We have 16 crystals of three elements. We want one whose minimum direct gap is 2.20 eV, give or take 0.10 eV. Candidates are calculated one by one with PBEsol in VASP.

From earlier calculations we have the volume per atom of all candidates. The table lists them.

\begin{tabular}{lr}
\hline
candidate & volume per atom (Å³) \\
\hline
KGaO2 (R-3m) & 12.105 \\
Sc4In3N7 (Cm) & 11.811 \\
MgCd3Se4 (P-43m) & 27.689 \\
Si3GeO8 (Fmm2) & 18.506 \\
Zn6Te5Se (Cm) & 26.962 \\
SrMgSe2 (P4/mmm) & 25.715 \\
Cs5Sr2Sb3 (I4/mmm) & 46.759 \\
MgZn3O4 (Imm2) & 11.282 \\
La3ScO6 (Cm) & 15.257 \\
B3SbP2 (Cmc2\_1) & 13.475 \\
Li6I3N (P-3m1) & 19.258 \\
SiGeO4 (I4\_1/amd) & 9.285 \\
Al7InN8 (P4/mmm) & 8.957 \\
ZrHf3Se8 (I-42m) & 23.112 \\
YAl3N4 (Pm-3m) & 10.299 \\
Ge3Te2Se (C2/m) & 24.274 \\
\hline
\end{tabular}

For crystals of three elements, earlier results link volume per atom and minimum direct gap. Where the volume per atom is larger, the minimum direct gap is mostly smaller. That steers the search.

Start with Sc4In3N7. The calculated minimum direct gap is 1.71 eV.

The value falls short. We choose Al7InN8 next, since its volume per atom, 8.957 Å³, is smaller. It gives 3.60 eV.

A straight line through the last two results puts the target at a volume per atom of about 11.071 Å³. Of the candidates left, MgZn3O4 comes nearest, at 11.282 Å³, and it gave 1.45 eV.

The last two results, joined by a straight line, point to a volume per atom of roughly 10.471 Å³. Next: YAl3N4 (10.299 Å³), result 1.46 eV.

That is too low. So we pick a crystal with a smaller volume per atom: SiGeO4, whose volume per atom is 9.285 Å³. It gives 2.14 eV.

So this crystal is the one sought. We stop here.